Goal: a volume per atom of 17.38 Å³ for Pt4Si3Ge3 (P-6m2), within 0.01 Å³, by adjusting the strain along [11-20] under uniaxial stress. All runs use PBE in GPAW. The workflow only runs at a fixed set of settings, so I can choose among 0, +1, +2 and +3 % and no other values.

I start at +3 %, which gives 17.44 Å³. So far the result has been too high. Stretching a crystal usually gives it more volume, which is why I chose +2 % for the next run. The result was 17.41 Å³. Drawing a straight line through the last two points, I expect the target at about +1.0 %. The run at +1 %, the nearest setting, gives 17.38 Å³. The value is within the tolerance, which completes the search in three runs.